Search for a target formation energy among crystals of space group Fmm2 that contain silicon

We looked for a formation energy of −0.6886 eV/atom, within 0.0400 eV/atom, among 13 crystals of space group Fmm2 that contain silicon. One candidate at a time was calculated with r2SCAN in the unnamed plane-wave code.

The mean nearest-neighbour distance of each candidate is known from earlier calculations and is listed below.

```json
[
  {"candidate": "Si3Sn", "mean nearest-neighbour distance (Å)": 2.4196},
  {"candidate": "Co2Ni2Si7Sn", "mean nearest-neighbour distance (Å)": 2.3034},
  {"candidate": "Zr3MoSi2", "mean nearest-neighbour distance (Å)": 2.6915},
  {"candidate": "MgCu2SiSe2S2", "mean nearest-neighbour distance (Å)": 2.2628},
  {"candidate": "ZrTa3Si2", "mean nearest-neighbour distance (Å)": 2.6320},
  {"candidate": "V3WSi2", "mean nearest-neighbour distance (Å)": 2.4632},
  {"candidate": "Si3Ge4SnC8", "mean nearest-neighbour distance (Å)": 1.9422},
  {"candidate": "SiGe4Sn3C8", "mean nearest-neighbour distance (Å)": 1.9943},
  {"candidate": "Ti3MoSi2", "mean nearest-neighbour distance (Å)": 2.5524},
  {"candidate": "Ta3WSi2", "mean nearest-neighbour distance (Å)": 2.5762},
  {"candidate": "Zr3WSi2", "mean nearest-neighbour distance (Å)": 2.6850},
  {"candidate": "Ta3MoSi2", "mean nearest-neighbour distance (Å)": 2.5787},
  {"candidate": "CdCu2SiSe2S2", "mean nearest-neighbour distance (Å)": 2.2778}
]
```

Among crystals of space group Fmm2 that contain silicon, a larger mean nearest-neighbour distance mostly goes with a lower formation energy, according to earlier results. We use this to guide the search.

For the first candidate, Si3Ge4SnC8, the formation energy came out as 0.1490 eV/atom. To lower the result, the next candidate needed a larger mean nearest-neighbour distance. Si3Sn, with 2.4196 Å, gave 0.2075 eV/atom. Contrary to the rule of thumb, Si3Sn moved the result away from the target. Factors other than the mean nearest-neighbour distance must also play a part. Since the value was above the target, we chose a crystal with a larger mean nearest-neighbour distance. The choice was Zr3MoSi2, at 2.6915 Å, which gave −0.6742 eV/atom. It is therefore the crystal that was looked for. The search required three runs.